Question: at which pressure does the band gap of Si2SnCO8 (C2) reach 2.889 eV, within 0.005 eV? The answer is obtained from LDA calculations in GPAW 26.7.0. All structures had been relaxed with PBE before these calculations. Calculations are available only at 0, 2, 4 and 6 GPa.

At 0 GPa, the calculation yields 2.779 eV. Run 1 was placed at a boundary setting and returned a value below the target. All remaining candidates lie on one side of it. The next run, at 4 GPa, returned 2.831 eV.

The target has not yet been reached in this direction. At 6 GPa, further on, the value is 2.886 eV. This satisfies the tolerance for the target value 2.889 eV, and the search ends after three runs.